Find one of 9 crystals that contain hafnium whose formation energy is -1.955 eV/atom, within 0.040 eV/atom. You compute the candidates one after another using PBEsol in Quantum ESPRESSO.

The table below lists the mean nearest-neighbour distance of each candidate, taken from earlier calculations.

| candidate | mean nearest-neighbour distance (Å) |
|---|---|
| HfSi2N4 (Cc) | 1.7621 |
| HfTiN2 (P2/m) | 2.1467 |
| HfRhGe (P-62m) | 2.5968 |
| ZrHfTi4N6 (Pm) | 2.1341 |
| HfTiNbN3 (P3m1) | 2.1640 |
| Hf4BC3 (Pm-3m) | 2.3246 |
| HfTi3O8 (P-4m2) | 1.9335 |
| ZrHfGe2 (P4/mmm) | 2.6936 |
| ZrHfNb2N4 (P-6m2) | 2.2107 |

We pick candidates with a simple rule that holds for crystals that contain hafnium: a larger mean nearest-neighbour distance usually comes with a higher formation energy.

First you compute HfTi3O8 and get -3.147 eV/atom.

To raise the value, you take Hf4BC3, with a larger mean nearest-neighbour distance (2.3246 Å), and obtain -0.861 eV/atom.

The last two points suggest, on a straight line, a mean nearest-neighbour distance of roughly 2.1374 Å. Among the remaining crystals ZrHfTi4N6 is closest, at 2.1341 Å. Its result is -1.917 eV/atom.

That matches the target of -1.955 eV/atom, and the search ends after three runs.